## How the band gap of Ga4C3 (R-3m) depends on biaxial strain in the (0001) plane

The question is at which biaxial strain in the (0001) plane the band gap of Ga4C3 (R-3m) reaches 0.92 eV, within 0.01 eV. I answered it with G0W0@r2SCAN calculations in VASP 6.6.1. The crystal structures had been relaxed beforehand with HSE06, a different method from the one used here. I can only run it at -1.6, -0.8, 0, +0.8 and +1.6 %.

Starting at +0.8 %, I got 1.04 eV. That is too high. One run doesn't show which way to go, so I made a second one at +1.6 %. It gives 1.07 eV.

From the last two runs, a linear estimate gives about -2.40 %. The closest available choice is -1.6 %. The result there is 0.84 eV. A straight line through the last two runs reaches the target at about -0.49 %. The nearest available setting is -0.8 %, which gives 0.92 eV. That is within the tolerance, so the search stops here.

For reference, this is the full list of runs in order.

| strain (%) | band gap (eV) |
|---|---|
| 0.8 | 1.04 |
| 1.6 | 1.07 |
| -1.6 | 0.84 |
| -0.8 | 0.92 |